## Finding the thickness of a film with (110) faces that gives CdSe (zinc blende) a wanted electron affinity

At which thickness of a film with (110) faces does the electron affinity of CdSe (zinc blende) reach 4.30 eV, within 0.03 eV? We answer this with r2SCAN calculations in the unnamed plane-wave code. Only the settings 4.4, 6.6, 8.8 and 11 Å are available for runs.

The search begins at 6.6 Å, which gives 4.00 eV. This is below the target, but one point does not give a direction. A second run at 8.8 Å gives 4.21 eV.

Closer, but not there yet, so the next run goes on to 11 Å: 4.29 eV. That is close enough to 4.30 eV, so we stop.